Runs with r2SCAN in VASP are used to determine the strain along [010] under uniaxial stress at which NaSbO3 (Cmcm) has a minimum direct gap of 1.479 eV, within 0.010 eV. Runs can be carried out at -2, -1, 0, +1 and +2 %, and nowhere in between.

The search begins at +1 %, which gives 1.548 eV. Too high, but with only one point the direction is unclear. A second run at +2 % gives 1.483 eV. As this is within the tolerance around the target, the search ends.